There are 10 candidates, all crystals that contain indium. The goal is a shear modulus of 60.4 GPa, with a tolerance of 3.0 GPa. Calculations use PBEsol in the unnamed plane-wave code, one crystal at a time. Each candidate has a formation energy from earlier calculations. These are listed below.

<table>
<tr><th>candidate</th><th>formation energy (eV/atom)</th></tr>
<tr><td>Y2InN3 (P-3m1)</td><td>-1.181</td></tr>
<tr><td>In3AsP2 (Imm2)</td><td>-0.201</td></tr>
<tr><td>Sc3Al3In5BN12 (P31m)</td><td>-0.755</td></tr>
<tr><td>CaIn2Te4 (I-4)</td><td>-0.573</td></tr>
<tr><td>InCuAu2 (P4/mmm)</td><td>-0.092</td></tr>
<tr><td>YIn4N5 (C2/m)</td><td>-0.245</td></tr>
<tr><td>In4CdSb4S (R3m)</td><td>-0.147</td></tr>
<tr><td>Y5In3O12 (P1)</td><td>-2.842</td></tr>
<tr><td>Sc2GaIn2N5 (R3m)</td><td>-0.758</td></tr>
<tr><td>In3Sn (Cm)</td><td>0.076</td></tr>
</table>

The choice is guided by earlier results for crystals that contain indium. There, a higher formation energy usually means a lower shear modulus. In3Sn is calculated first. It gives 12.2 GPa. The result is too low. Next is Y2InN3, with a lower formation energy (-1.181 eV/atom). It gives 95.7 GPa. Linear estimate for the formation energy: about -0.650 eV/atom. Nearest remaining candidate: CaIn2Te4, at -0.573 eV/atom. Result: 6.0 GPa. Fitting a straight line to the last two points gives a formation energy of about -0.942 eV/atom. Sc2GaIn2N5, at -0.758 eV/atom, is the nearest match left. It yields 105.5 GPa. By a linear estimate, the target lies near a formation energy of -0.674 eV/atom. The next candidate is Sc3Al3In5BN12 (-0.755 eV/atom), the closest left. It gives 62.4 GPa. This crystal meets the target of 60.4 GPa. The search stops.